Biaxial strain in the (001) plane as a control on the strain normal to the plane of AlIn2BN4 (I-4)

Calculations with PET-MAD-S 1.6 in UPET serve to locate the biaxial strain in the (001) plane at which AlIn2BN4 (I-4) reaches a strain normal to the plane of 1.990 %, within 0.200 %. The available settings were limited to -2, -1, +1 and +2 %.

Starting at +1 %, the calculation gives -1.326 %. So far the result is too low, and because a crystal that is stretched in a plane usually gets thinner across it, the search moves to -2 %. There the calculation gives 2.518 %.

With the target bracketed by the runs at -2 % and +1 %, a setting in between, -1 %, comes next and yields 1.276 %. Between -2 % and -1 %, two neighbouring settings, the result passes through 1.990 %, but neither one lies within the tolerance. The nearest result is 2.518 % for -2 %. A straight line between them would reach the target at roughly -1.6 %.